The question is which strain along [100] under uniaxial stress brings the volume per atom of CoNi4Si10 (I4/mmm) to 12.744 Å³, within 0.006 Å³. Calculations with PBEsol in VASP answer it. The set of possible settings is limited to -3, -2, -1 and 0 %.

At 0 %, the first result is 12.863 Å³. The value so far is too high. It is known that stretching a crystal usually gives it more volume. This points to -1 %. The run there gave 12.830 Å³. The linear estimate from the last two runs is about -3.6 %. The closest setting on offer is -3 %. The result is 12.746 Å³. This is close enough to 12.744 Å³. The search is complete.